I want to find which of 10 point defects in crystals that contain silicon has a substitution energy of 0.8 eV, within 0.1 eV. I calculate the substitution energy for one candidate at a time with PBEsol in the unnamed plane-wave code. From earlier calculations I already have the change in volume per atom of each candidate:

| candidate | crystal structure | defect | change in volume (%) |
|---|---|---|---|
| LuScSi2O7 | C2 | N-doped, cell of 33 atoms | 0.5 |
| CoNiSi2 | Pmc2_1 | Ga-doped, cell of 32 atoms | 0.6 |
| ZrPtSi2 | Pmn2_1 | Ir-doped, cell of 32 atoms | -0.2 |
| FeSi | CsCl type | Sn-doped, cell of 32 atoms | 3.0 |
| CuRh2Si | Heusler | Pd-doped, cell of 32 atoms | 0.3 |
| CoNi2Si6 | Immm | As-doped, cell of 36 atoms | 1.3 |
| MnCo2Si | Heusler | As-doped, cell of 32 atoms | 0.9 |
| WMoSi2C4 | P3m1 | Al-doped, cell of 32 atoms | 0.9 |
| W4Si5Ge3 | Amm2 | As-doped, cell of 24 atoms | 0.2 |
| Si5Sn3 | P1 | Al-doped, cell of 32 atoms | 0.2 |

Among point defects in crystals that contain silicon, a larger change in volume per atom has mostly gone with a higher substitution energy in earlier results, so I let that guide the choice. Candidate 1 is Pd-doped CuRh2Si. Result: 0.1 eV. To bring the value up I chose Ga-doped CoNiSi2, whose change in volume per atom of 0.6 % is larger. Its result is 0.8 eV. That matches 0.8 eV within tolerance, so I have my crystal.